The question is at which biaxial strain in the (001) plane the band gap of GeO2 (P4_2/mnm) reaches 1.84 eV, within 0.01 eV. This is answered by calculations with revTPSS in VASP. Prior to these calculations, the geometries were relaxed using another method, PBEsol. Apart from -1.6, -0.8, 0, +0.8 and +1.6 %, no settings are accessible to the runs.

The first run, at 0 %, gives 1.76 eV. Because the value lies below the target and the direction is unknown after one run, a run at -0.8 % followed. It gives 1.84 eV. The target of 1.84 eV is thus met within tolerance, and the search stops here.